The minimum direct gap of In2O3 (R-3c) should come to 1.093 eV, within 0.009 eV. I searched for the biaxial strain in the (11-20) plane that does this, using LDA in CP2K. Keep in mind that the settings are limited to -1.5, -0.75, 0, +0.75 and +1.5 %.

I started at 0 %. That gave 1.160 eV. That was above the target, and one run can't show the direction. A second run at +0.75 % gave 1.094 eV. This lies within the tolerance of the target. The search took two runs.